The question is at which pressure the density of La2AlGaO6 (P4/mmm) reaches 7.058 g/cm³, within 0.010 g/cm³. We answer it with PET-MAD-S 1.6 calculations in UPET 0.3.1. Only the settings 0, 2.5, 5 and 7.5 GPa can be used here, so any value in between has to be judged from these runs.

The first run, at 0 GPa, gives 6.964 g/cm³.

At this point the result is too low. It is known that pressure raises the density. Following that, the next run uses 2.5 GPa, and the value there is 7.053 g/cm³.

This is acceptably close to the target of 7.058 g/cm³, so the search is complete.